**Volume per atom of Zn2SeS (R3m) as a function of pressure**

Task: find the pressure at which Zn2SeS (R3m) has a volume per atom of 20.57 Å³, give or take 0.06 Å³. Each run uses r2SCAN in GPAW 26.7.0. Runs are only possible at 0, 1.5, 3 and 4.5 GPa.

The first run is at 4.5 GPa. It gives 19.83 Å³.
The current value is too low. It is known that pressure lowers the volume per atom. This points towards 1.5 GPa, which gives 20.54 Å³.
This is within the tolerance, so the search ends.